## Locating a target band gap among crystals of space group Cm that contain arsenic

Which of 10 crystals of space group Cm that contain arsenic has a band gap of 1.064 eV, within 0.040 eV? We answer this by calculating candidates one by one with HSE06@PBE in GPAW 26.7.0. Before these calculations, all structures were relaxed with PBEsol. The following table gives the known mean atomic mass for every candidate.

```
candidate      mean atomic mass (u)
Al2Ga2SbAsP2                     57
Al3Ga3As4P2                      54
Al3Ga2As3P2                      51
AlGa4InAs2P4                     58
AlGa2In2As3P2                    68
Al2In2BAs5                       67
AlGa5As3P3                       58
Al6Sb3As2P                       59
Al5In2Sb3AsP3                    64
Ga4In2AsP5                       62
```

In earlier results for crystals of space group Cm that contain arsenic, the mean atomic mass and the band gap mostly move in opposite directions, those with a higher mean atomic mass having a smaller band gap. We follow this trend in choosing. Starting with Al5In2Sb3AsP3, we obtain 1.261 eV. The value lies above the target, so the next candidate should have a higher mean atomic mass. We choose Al2In2BAs5 (67 u) and obtain 1.052 eV. The result agrees with 1.064 eV within the tolerance, so this is the crystal that was sought.